Our target is a density of states near the Fermi level of 1.33 states/eV per atom for NiCuRu (Fmm2), with a tolerance of 0.01 states/eV per atom. The quantity to vary is the pressure. Calculations are done with LDA in SIESTA. All crystal structures had been optimized with PBE before the calculations. The calculations are limited to the settings 0, 5, 10 and 15 GPa.

We begin at 0 GPa. The result is 1.43 states/eV per atom. The first setting lies at the end of the range. Its value is too high. So the search continues on the one side that is left, with 5 GPa. This gives 1.38 states/eV per atom. We draw a straight line through the last two results. It meets the target near 10.0 GPa. We run at 10 GPa, the closest setting, and get 1.33 states/eV per atom. The result agrees with the target 1.33 states/eV per atom within the tolerance. We stop after three runs.